At what biaxial strain in the (010) plane does Mo2TeSe3 (Pmm2) attain a density of 7.547 g/cm³, to within 0.010 g/cm³? Calculations with PBE+D3(BJ) in VASP are used to answer this. Calculations are available only at the following settings: -2.25, -1.5, -0.75 and 0 %.

The first run, at −0.75 %, gives 7.460 g/cm³.

So far the value is too low. It is known that stretching a crystal usually lowers its density. The search therefore moves to −1.5 %, and the result is 7.547 g/cm³.

This value satisfies the tolerance, and the search therefore ends.